Which of the films with (11-20) faces that contain oxygen had the electron affinity we wanted

Here the task was to find, among 13 films with (11-20) faces that contain oxygen, a crystal with an electron affinity of 3.69 eV (tolerance 0.10 eV). We worked through them one by one with PBE calculations in Quantum ESPRESSO. The table below gave the band gap for every candidate, taken from earlier calculations.

| candidate | crystal structure | film | band gap (eV) |
|---|---|---|---|
| LaLuO3(11-20) | P3m1 | 3.8 Å | 2.9 |
| SrHfCO(11-20) | R3m | 6.9 Å | 0.8 |
| Mg3ZnO4(11-20) | R-3m | 4.5 Å | 0.6 |
| ScZnInO4(11-20) | R3m | 8.6 Å | 1.8 |
| RbLaO2(11-20) | R-3m | 3.8 Å | 2.1 |
| MgSiO3(11-20) | R3c | 7.3 Å | 3.6 |
| Al2O3(11-20) | R3m | 9.1 Å | 3.3 |
| RbClO3(11-20) | R3m | 6.1 Å | 5.3 |
| MgZrO3(11-20) | R3c | 10.7 Å | 3.7 |
| Ba2SO(11-20) | P3m1 | 6.9 Å | 2.1 |
| LiO(11-20) | P6_3/mmc | 4.7 Å | 2.0 |
| WO3(11-20) | P6/mmm | 12.4 Å | 0.2 |
| ScInCu2O4(11-20) | P-3m1 | 8.3 Å | 0.5 |

Earlier work on films with (11-20) faces that contain oxygen had shown that a larger band gap mostly meant a smaller electron affinity, so we chose accordingly.

1. The first candidate was RbLaO2(11-20), and its electron affinity came out as 1.23 eV.
2. That was too low, so the next crystal had a smaller band gap. It was WO3(11-20), with 0.2 eV, and it gave 6.03 eV.
3. Joining the last two results with a straight line, we put the target at a band gap of roughly 1.1 eV. We took SrHfCO(11-20), the closest one left at 0.8 eV, and got 2.05 eV.
4. Going by a straight line through the two latest results, we wanted a band gap near 0.6 eV. That pointed to Mg3ZnO4(11-20), with 0.6 eV, which gave 3.71 eV.

So this was the crystal we had been looking for.